The aim is to find the share of Au replaced by Cu that gives ScAu (CsCl type) a lattice parameter a of 3.2814 Å, within 0.0070 Å. This is worked out with a series of calculations using r2SCAN in VASP. Only 0, 25, 50, 75 and 100 % are available as settings for the runs.

At 50 %, the first calculation comes out at 3.3220 Å.

That is too high, and a single run does not show which way to go, so the next run is at 0 %. It gives 3.3868 Å.

On a straight line through the last two points, the target sits at about 81 %. The closest setting available is 75 %, with a result of 3.2848 Å.

This meets the target of 3.2814 Å within the tolerance, so no further runs are needed. In all, the search took three runs.